## Candidates among crystals that contain arsenic for a specified density

Using GFN1-xTB in tblite 0.8.0, I calculate the density of one candidate at a time, looking among 9 crystals that contain arsenic for a value of 4.398 g/cm³ within 0.050 g/cm³. The mean atomic mass is already known for each candidate, as listed below.

```
candidate    structure  mean atomic mass (u)
Ga2AsP           P-4m2                  61.3
Al3In2As3P2       Imm2                  59.7
In4As3P           Amm2                  89.4
AlGaInAs3         P3m1                  72.7
Ga3SbAs3P           Pm                  73.3
Ga4SbAsP4          R3m                  59.9
AlGa6SbAs6          Cm                  72.6
B6AsN5              Cm                  17.5
In6As3P2N         P31m                  82.5
```

Earlier results for crystals that contain arsenic show that those with a higher mean atomic mass mostly have a higher density. I use this to guide the choice.

1. Starting with In6As3P2N, I obtain 5.435 g/cm³.
2. Above the target, so the next candidate should have a lower mean atomic mass. Al3In2As3P2, at 59.7 u, gives 4.273 g/cm³.
3. From a straight line through the two latest results, the target lies near a mean atomic mass of 62.2 u. Ga2AsP, with 61.3 u, is closest and gives 4.394 g/cm³.

That puts it within the tolerance of the target, so this is the crystal sought, found after three runs.